At which strain along [111] under uniaxial stress does the volume per atom of MgO (rock salt) reach 9.388 Å³, within 0.005 Å³? We answer this with WC calculations in ABINIT. Calculations are available only at 0, +0.5, +1 and +1.5 %.

The search begins at +0.5 %, with a result of 9.424 Å³.

0 % is chosen next because the value is too high and stretching a crystal usually gives it more volume. This run gives 9.390 Å³. This lies within the tolerance, and the search ends after two runs.